At which pressure does the lattice parameter a of Al6CuIr (P-6m2) come to 4.275 Å, within 0.005 Å? We answer this with calculations using PET-MAD-S 1.6 in UPET. Calculations were possible only at 0, 2.5, 5 and 10 GPa.

At 0 GPa, the first calculation gives 4.304 Å. The value so far is too high. Since pressure usually shortens the lattice parameters, the next setting should lie on the side that corrects this, so we try 2.5 GPa, which gives 4.276 Å. With this result inside the tolerance, we can stop the search.